Among 8 crystals of space group Im-3m, we look for one whose density equals 6.0 g/cm³, within 0.2 g/cm³, calculating one candidate after another with PBE in VASP. We already know the mean atomic mass of each candidate. The values follow.

```
candidate,mean atomic mass (u)
TiH3,12.72
BaCd3Se4,98.81
HfSi4,58.17
CsRh3,110.41
KSc3Si4,35.79
Zn3Se,68.78
Cd4W,126.70
Si3Sn,50.74
```

The search draws on earlier results for crystals of space group Im-3m, which show that a higher mean atomic mass mostly comes with a higher density. The first candidate is KSc3Si4, with a density of 3.0 g/cm³. The result lies below the target. We move to a higher mean atomic mass and take CsRh3 (110.41 u), which yields 9.0 g/cm³. From a straight line through the two latest points, the target lies at a mean atomic mass of about 73.10 u. Among the rest, Zn3Se with 68.78 u is closest. It returns 5.7 g/cm³. To bring the result up toward the target, we choose a higher mean atomic mass: BaCd3Se4 with 98.81 u, giving 6.4 g/cm³. After four runs, the search stops without a crystal that meets the target of 6.0 g/cm³. The trend in the results and the guiding rule point to mean atomic mass between 68.78 u and 98.81 u. No remaining candidate lies in that interval. Zn3Se comes closest, with 5.7 g/cm³.